### Solution sheet: maximum gap near the Fermi level of point defects in crystals that contain sulfur

We look for a crystal with a maximum gap near the Fermi level of 0.838 eV, allowing 0.030 eV. There are 11 candidates, all point defects in crystals that contain sulfur. The calculations use PBE+D3 in CP2K 2026.2, one candidate at a time.

We already have the distance to the site's neighbours of each candidate from earlier calculations. They are listed below.

\begin{tabular}{lrrr}
\hline
candidate & crystal structure & defect & mean distance to neighbours (Å) \\
\hline
K2SnAs2S6 & P-3 & 16.7\% Cl & 2.848 \\
GaInS2 & R3m & Zn-doped, cell of 28 atoms & 2.449 \\
Bi2Sb2Se3S3 & Pm & 16.7\% P & 2.699 \\
Sb2S3 & R-3m & Cl-doped, −0.5\% biaxial strain in the (0001) plane, cell of 35 atoms & 3.030 \\
CuBS2 & I-42d & Ge-doped, cell of 32 atoms & 2.358 \\
Sn2SeS3 & C2/m & 8.33\% As & 2.756 \\
Sb2Te2S & P1 & Bi-doped, cell of 30 atoms & 2.840 \\
HgS & P3\_221 & Tl-doped, cell of 24 atoms & 2.772 \\
Cu3AsS4 & Pmn2\_1 & Se-doped, cell of 32 atoms & 2.398 \\
Ge2SeS3 & – & As-doped, sheet, cell of 36 atoms & 2.704 \\
ZnS & zinc blende & 6.25\% P & 2.298 \\
\hline
\end{tabular}

For point defects in crystals that contain sulfur, those with a larger distance to the site's neighbours mostly have a smaller maximum gap near the Fermi level. This guides the choice.

The first candidate is Bi2Sb2Se3S3 with 16.7% P. Its maximum gap near the Fermi level comes out as 0.795 eV. Below the target. The next candidate, Zn-doped GaInS2, has a smaller distance to the site's neighbours of 2.449 Å. It gives 0.657 eV. The rule of thumb did not hold for Zn-doped GaInS2. Its result moved away from the target. The distance to the site's neighbours is not all that counts. The search goes on. Since the value lies below the target, we turn to Ge-doped CuBS2, whose distance to the site's neighbours is smaller at 2.358 Å. It gives 0.847 eV. This is the crystal we were looking for.